Among 8 crystals of space group P6_3/mmc that contain ruthenium, the target is an elastic constant C12 of 152 GPa to within 2 GPa. Calculations use PBEsol in VASP and treat one candidate at a time. The candidates and their formation energies, as obtained in earlier calculations, are as follows.

| candidate | formation energy (eV/atom) |
|---|---|
| Ti2RuC | −0.610 |
| Zr2RuSi | −0.274 |
| Nb2RuC | −0.378 |
| Zr2RuB | −0.230 |
| Hf2RuC | −0.592 |
| Zr2RuN | −1.037 |
| Ga3Ru2 | −0.038 |
| Zr2RuC | −0.504 |

Earlier results show a trend for crystals of space group P6_3/mmc that contain ruthenium. Those whose formation energy is higher mostly have a higher elastic constant C12, and this guides the selection.

Candidate 1, Zr2RuB, yields 138 GPa. Too low. Next is Ga3Ru2, whose formation energy is higher at −0.038 eV/atom. Result: 152 GPa. The search therefore ends: this is the crystal sought.